The question here is at which pressure the Poisson's ratio of AlCuO2 (R-3m) reaches 0.315, to within 0.001. We answer it with PBEsol calculations in VASP 6.6.1. Any answer must be taken from the settings that can actually be run, which are 0, 2, 4, 6 and 8 GPa.

The first run, at 0 GPa, gives 0.304. The first setting tried sits at the edge of the range, and the result was too low. Only settings on one side are left to try. 4 GPa comes next and yields 0.315. That is within the tolerance, and the search is complete.